ZrP (rock salt): reaching a target Debye temperature by varying the share of P replaced by N

Which share of P replaced by N gives ZrP (rock salt) a Debye temperature of 442.30 K? A result within 10.00 K counts as a hit. Runs are made with PET-OMAD-S in UPET. Only a fixed set of settings is available. These are 0, 25, 75 and 100 %.

The first setting tried is 0 %. It yields 411.63 K.

The first run sits at one end of the available settings. Its value is too low. Settings on one side remain to be tried. Next comes 25 %, with a result of 448.19 K. The tolerance is met. The search took two runs in total.